### Which of the crystals that contain silicon has the wanted density?

We look for a crystal with a density of 3.15 g/cm³, within 0.30 g/cm³. There are 10 crystals that contain silicon to choose from. Each candidate is calculated on its own, with r2SCAN+rVV10 in VASP. Below is the mean atomic mass of each candidate. These values are already known.

```json
[
  {"candidate": "SiGe", "structure": "Pmm2", "mean atomic mass (u)": 50},
  {"candidate": "PtSi", "structure": "wurtzite", "mean atomic mass (u)": 112},
  {"candidate": "ZrTaSi2", "structure": "P4/mmm", "mean atomic mass (u)": 82},
  {"candidate": "Si2SnO6", "structure": "C2", "mean atomic mass (u)": 30},
  {"candidate": "Ru4Si3C", "structure": "R3", "mean atomic mass (u)": 63},
  {"candidate": "SiSe2", "structure": "CdI2 type", "mean atomic mass (u)": 62},
  {"candidate": "Ni2Pt3Si3Ge2", "structure": "Cmmm", "mean atomic mass (u)": 93},
  {"candidate": "SiGe2C", "structure": "P-6m2", "mean atomic mass (u)": 46},
  {"candidate": "Si11C", "structure": "C2", "mean atomic mass (u)": 27},
  {"candidate": "OsSi", "structure": "P2_13", "mean atomic mass (u)": 109}
]
```

We use a trend from earlier results. In crystals that contain silicon, a higher mean atomic mass usually comes with a higher density.

Candidate 1 is SiGe. We get a density of 3.93 g/cm³. Too high. We move to a lower mean atomic mass and choose Si2SnO6, whose mean atomic mass is 30 u. The result is 3.68 g/cm³. The result is too high, so we go to a lower mean atomic mass. The next candidate is Si11C (mean atomic mass 27 u). We get 2.47 g/cm³. Result of the search: none. The wanted crystal should have a mean atomic mass above 27 u and below 30 u. This follows from the search rule and the results so far. But no candidate we have not yet tried is in that range. The closest we got was 3.68 g/cm³, for Si2SnO6.